Using VASP 6.6.1 at the revTPSS level, we searched for the biaxial strain in the (001) plane giving Al2RhIr (P4/mmm) a mean nearest-neighbour distance of 2.5941 Å, within 0.0020 Å. Only -1, 0, +1 and +2 % can be used as settings for the runs.

The first run, at 0 %, gives 2.5787 Å.

So far the result is too low, and stretching a crystal usually moves its atoms apart. That points to +2 %, which gives 2.6003 Å.

Linearly, the target should lie near +1.4 %. The closest setting available is +1 %, and it gives 2.5891 Å.

No setting meets the tolerance. The target of 2.5941 Å lies between the results for the neighbouring settings +1 % and +2 %, but neither is close enough. The closer is +1 %, at 2.5891 Å. A straight line between the two results reaches the target at about +1.4 %.